Search among 9 crystals of three elements for a formation energy of −1.3467 eV/atom within 0.0500 eV/atom, calculating one candidate at a time with PBE in SIESTA.

Mean atomic mass, already known, for each candidate:

| candidate | mean atomic mass (u) |
|---|---|
| Co3Ni2Pd2 (I4mm) | 72.43 |
| Ni3Sn2Sb2 (C2/m) | 93.86 |
| BaSiN2 (Cmce) | 48.36 |
| Ti4SiC (Imma) | 38.59 |
| Al2Cu5Ag (R-3m) | 59.95 |
| BaAg2S2 (I4/mmm) | 83.44 |
| Ti3VO8 (C222) | 26.88 |
| In3Co2Ni (P-3m1) | 86.84 |
| WMoS6 (P4mm) | 59.02 |

In earlier results for crystals of three elements, the formation energy is mostly higher when the mean atomic mass is higher. This is used to pick candidates.

First candidate: Co3Ni2Pd2, formation energy 0.0347 eV/atom.

This is too high, so a crystal with a lower mean atomic mass is taken next: BaSiN2, whose mean atomic mass is 48.36 u. It gives −1.3284 eV/atom.

This crystal meets the target of −1.3467 eV/atom within tolerance. Search ends.